Which of these 11 crystals of three elements has a shear modulus of 101.2 GPa, within 4.0 GPa? To find out, I calculate the shear modulus for one candidate at a time with WC in SIESTA 5.4.2. The table below lists the mean nearest-neighbour distance for each candidate, taken from earlier calculations.

| candidate | mean nearest-neighbour distance (Å) |
|---|---|
| BaAg2Se2 (I4/mmm) | 2.895 |
| MgSnN2 (R-3m) | 2.250 |
| BaZrO3 (cubic perovskite) | 2.268 |
| CaMg2Bi2 (P-3m1) | 3.009 |
| Y2AuO4 (I4/mmm) | 2.178 |
| Hf2CN (P4/mmm) | 2.279 |
| InAgSe2 (R-3m) | 2.809 |
| VFeSb (half-Heusler) | 2.492 |
| ZnPbS2 (R-3m) | 2.658 |
| InAlSb2 (I-42d) | 2.715 |
| AlInP2 (P-4m2) | 2.433 |

The choice was guided by earlier results for crystals of three elements, where those with a larger mean nearest-neighbour distance mostly had a lower shear modulus.

I started with InAlSb2, which gave 25.1 GPa. Too low, so the search moved to a smaller mean nearest-neighbour distance. The next candidate, BaZrO3 with 2.268 Å, gave 100.8 GPa. That matches the target of 101.2 GPa within the tolerance, so this is the crystal I was looking for. It took two runs to find it.